# Screening crystals that contain scandium by maximum zone-centre phonon frequency without LO shift

The search is among 12 crystals that contain scandium. The target is a maximum zone-centre phonon frequency without LO shift of 707.9 cm⁻¹, within 20.0 cm⁻¹. Calculations are made singly, with PET-OMat-S in UPET.

The mean nearest-neighbour distance of each candidate is known from earlier calculations. The values are listed below.

| candidate | mean nearest-neighbour distance (Å) |
|---|---|
| La2ScAlN4 (R3m) | 2.3710 |
| Sc5In2N7 (I4/mmm) | 2.2526 |
| YSc2In2N5 (I4mm) | 2.2835 |
| YSc2Al3N6 (Cm) | 2.0969 |
| Sc3Ta3Cd2 (P-4m2) | 2.9943 |
| ScNb2GaO8 (C222) | 1.9779 |
| YSc7N8 (P2/m) | 2.2601 |
| YSc2BN4 (Pmmm) | 2.0949 |
| YScN2 (P4/mmm) | 2.3594 |
| ScTiBi2O6 (R3) | 2.0857 |
| Sc2InBN4 (P2/m) | 1.7693 |
| Y3Sc4AlN8 (Pmmm) | 2.2490 |

It has been found for crystals that contain scandium that, where the mean nearest-neighbour distance is larger, the maximum zone-centre phonon frequency without LO shift is mostly lower. This guides the search.

The first candidate is Sc2InBN4. Its maximum zone-centre phonon frequency without LO shift comes out as 1535.7 cm⁻¹. The result is too high. A larger mean nearest-neighbour distance is therefore sought. La2ScAlN4 is chosen (2.3710 Å), and it gives 568.0 cm⁻¹. The target is placed at a mean nearest-neighbour distance of about 2.2840 Å by a straight line. The nearest candidate left is YSc2In2N5, with 2.2835 Å. It gives 595.4 cm⁻¹. The last two results are joined by a straight line. It meets the target near a mean nearest-neighbour distance of 1.9242 Å. So ScNb2GaO8 is taken, at 1.9779 Å, and gives 881.8 cm⁻¹. A straight line through the last two results puts the target at a mean nearest-neighbour distance of about 2.1635 Å. Of the crystals left, YSc2Al3N6 comes nearest, with 2.0969 Å. It gives 719.0 cm⁻¹. This crystal meets the requirement. The search is finished after five runs.